**Dependence of the strain normal to the plane of TaWMo2Se8 (P-6m2) on biaxial strain in the (0001) plane**

For TaWMo2Se8 (P-6m2), the biaxial strain in the (0001) plane that gives a strain normal to the plane of -0.590 % within 0.100 % is determined with r2SCAN+rVV10, using VASP. The available settings are limited to -3, -1.5, +1.5 and +3 %.

The first run, at -1.5 %, gives 0.638 %.
The value obtained so far is too high. Since a crystal that is stretched in a plane usually gets thinner across it, +3 % was run next, and -1.220 % was obtained.
A straight-line estimate through the last two points gives about +1.5 %. The nearest available setting is +1.5 %, and it yields -0.614 %.
The tolerance is met, and the search is concluded after three runs.